Density of ZnTe (zinc blende) as a function of biaxial strain in the (001) plane

This section determines the biaxial strain in the (001) plane at which ZnTe (zinc blende) has a density of 5.31 g/cm³, within 0.01 g/cm³, using PBE in VASP. For this search, the permitted settings are 0, +1.2, +2.4 and +3.6 % and no others.

The search begins at 0 %, which gives 5.43 g/cm³.

So far the value is too high. Since stretching a crystal usually lowers its density, the next setting lies on the side that corrects this, and +1.2 % gives 5.37 g/cm³.

The last two runs, joined by a straight line, point to about +2.4 %. Taking the nearest setting, +2.4 %, gives 5.32 g/cm³.

This lies within the tolerance, and the search ends here.